## A screen of films that contain ruthenium by surface energy

We looked for a crystal among 10 films that contain ruthenium whose surface energy is 2.537 J/m², with a tolerance of 0.070 J/m². Each candidate was calculated in turn with PBE in VASP.

From earlier calculations we already know the mean nearest-neighbour distance for every candidate. These values are shown here:

```
candidate        crystal structure    film  mean nearest-neighbour distance (Å)
LuRuS2(11-20)                 R-3m   7.7 Å                               2.4320
CoIrRu2(100)                I4/mmm   3.7 Å                               2.4415
CeRuPO(100)                 P4/nmm   8.0 Å                               2.2753
Ru2SiGe(001)                  P2_1   4.8 Å                               2.4479
NiRuSi2(010)                Pmn2_1  16.4 Å                               2.3421
CoNiRuSi6(100)                Imm2   7.6 Å                               2.3302
CoIrRu(100)                   Imm2   5.4 Å                               2.5056
Al2CoCuRu2(100)               Cmmm   4.1 Å                               2.5006
NiRuSi4(101)                P4/mmm  12.8 Å                               2.3310
RuWO4(100)                    Cmmm  13.6 Å                               1.9287
```

Our choice was guided by earlier results for films that contain ruthenium, where those with a larger mean nearest-neighbour distance mostly also have a higher surface energy.

For NiRuSi4(101), our first candidate, we get a surface energy of 0.975 J/m². This is lower than we want, so we went to CoIrRu(100), whose mean nearest-neighbour distance of 2.5056 Å is larger. We get 2.774 J/m². A straight line through the last two results puts the target at a mean nearest-neighbour distance of about 2.4826 Å. Of the candidates left, Al2CoCuRu2(100) comes nearest (2.5006 Å), and it gives 2.047 J/m². So the search stops here. To reach the target of 2.537 J/m², the mean nearest-neighbour distance would need to lie between 2.5006 Å and 2.5056 Å, judging from our results and the rule behind the search. None of the untried candidates has a mean nearest-neighbour distance in that window. The nearest result came from CoIrRu(100), at 2.774 J/m².